The question is which shear strain between [010] and [100] brings the mean nearest-neighbour distance of HfTiSi4 (Amm2) to 2.5163 Å, within 0.0020 Å. Calculations with PBE in CP2K answer it. The set of possible settings is limited to 0, +1.2, +2.4 and +3.6 %.

The search starts at 0 %. The result is 2.5366 Å.

The first setting lay at the edge of the range. The resulting value was too high. The search could only continue in one direction. It continued with +1.2 %. The value there is 2.5265 Å.

The linear estimate from the last two runs is about +2.4 %. The closest setting on offer is +2.4 %. The result is 2.5164 Å.

This is close enough to 2.5163 Å. The search is complete.